We search 11 crystals that contain lithium for a longitudinal speed of sound of 5.62 km/s, within 0.20 km/s. Each candidate needs its own calculation. These use PET-OMat-S in UPET. We already have the mean atomic mass of each candidate. The table shows these values.

| candidate | structure | mean atomic mass (u) |
|---|---|---|
| LiLaNi | P-62m | 68.18 |
| Li18Si3Sn5 | P3m1 | 30.87 |
| LiFeN | P6_3mc | 25.60 |
| LiPSe2 | Cc | 48.96 |
| Li3Sb | P4/mmm | 35.65 |
| Na7LiSe4 | P-43m | 40.31 |
| Li3NiC4 | Immm | 15.94 |
| Li2Al | Cmcm | 13.62 |
| LiSbTe2 | Fd-3m | 95.97 |
| Li2TaAsO6 | R-3 | 36.57 |
| NaLi2LaP2 | P-3m1 | 39.62 |

Among crystals that contain lithium, a higher mean atomic mass mostly goes with a lower longitudinal speed of sound. This is known from earlier results. It guides the choice of candidates.

Na7LiSe4 is calculated first. Its longitudinal speed of sound is 4.02 km/s.

We are below the target. Next is Li2Al, with a lower mean atomic mass of 13.62 u. Its result is 6.88 km/s.

By a straight line through the last two results, we need a mean atomic mass of about 25.38 u. LiFeN has 25.60 u, the nearest value left. Its result is 5.49 km/s.

The result is close enough to the target. This crystal is the answer.